The question addressed here is which of 13 crystals that contain nickel has a net spin moment per atom of 0.229 μB, within 0.050 μB. The net spin moment per atom is calculated with PBEsol in VASP for one candidate at a time.

For each of the candidates, the mean nearest-neighbour distance is known from previous calculations, as summarised in the table that follows.

```
candidate      structure  mean nearest-neighbour distance (Å)
Co2Ni2GeSn          P3m1                                2.409
DyNiSb      half-Heusler                                2.716
Fe3Ni2Re3           Amm2                                2.507
Ni3Pd              P-6m2                                2.464
Fe2Co5Ni3           P3m1                                2.434
FeNiPd              Imm2                                2.526
Co4NiCu2Ir          P2/m                                2.480
Fe5CoNi2B8            Pm                                1.949
Sr2CoNiO6         P4/mmm                                2.037
NiRuGe            P4/nmm                                2.397
Co2NiPt4Ir        P4/mmm                                2.609
CoNiCu2               Cm                                2.421
MnCoNi3Pt3          Pmmm                                2.557
```

The choice of candidates is guided by earlier results for crystals that contain nickel, in which the net spin moment per atom is mostly larger where the mean nearest-neighbour distance is larger.

For the first candidate, Co4NiCu2Ir, the result is 0.928 μB.

Because the value exceeds the target, Sr2CoNiO6 is tried next, since its mean nearest-neighbour distance of 2.037 Å is smaller. It returns 0.364 μB.

The result lies above the target, so the next candidate should have a smaller mean nearest-neighbour distance. This is Fe5CoNi2B8, whose mean nearest-neighbour distance is 1.949 Å, and it yields 0.227 μB.

This time the result, 0.227 μB for Fe5CoNi2B8, meets the target, and three runs were needed in all.